The question was which of 13 scandium-doped crystals had a maximum gap near the Fermi level of 1.725 eV, within 0.100 eV. We calculated the maximum gap near the Fermi level one candidate at a time, with PBEsol in the unnamed code. The distance to the site's neighbours of every candidate was already known from earlier calculations. Here they are.

| candidate | crystal structure | defect | mean distance to neighbours (Å) |
|---|---|---|---|
| Ti2GaPt2Sb | I-42d | Sc-doped, cell of 24 atoms | 2.9016 |
| MgO2 | Pa-3 | Sc-doped, cell of 48 atoms | 2.1071 |
| AlAgS2 | P3m1 | Sc-doped, cell of 36 atoms | 2.5519 |
| LiLa2FeO6 | R-3 | Sc-doped, cell of 40 atoms | 2.4545 |
| CaWO4 | I4_1/a | Sc-doped, cell of 48 atoms | 2.2521 |
| K2NaAlF6 | Fm-3m | Sc-doped, cell of 40 atoms | 1.9842 |
| ZrHf3O8 | Pmm2 | Sc-doped, cell of 24 atoms | 2.0859 |
| YTaO4 | P2/c | Sc-doped, cell of 24 atoms | 2.3096 |
| GaSb | zinc blende | Sc-doped, cell of 32 atoms | 2.7943 |
| ZrHfO4 | I-4m2 | Sc-doped, cell of 30 atoms | 2.0987 |
| SrSiO3 | cubic perovskite | Sc-doped, cell of 40 atoms | 2.5454 |
| Ti3PbO8 | Cmmm | Sc-doped, cell of 48 atoms | 2.0903 |
| CaMoO4 | I4_1/a | Sc-doped, cell of 48 atoms | 2.2570 |

For scandium-doped crystals, earlier data linked distance to the site's neighbours and maximum gap near the Fermi level. A larger distance to the site's neighbours mostly came with a smaller maximum gap near the Fermi level. That guided which candidate we tried. The search began with Sc-doped YTaO4, which gave 4.006 eV. The result was above the target. We chose Sc-doped AlAgS2, whose distance to the site's neighbours was larger at 2.5519 Å. It gave 1.677 eV. Sc-doped AlAgS2 gave 1.677 eV. That met the target of 1.725 eV, after two runs.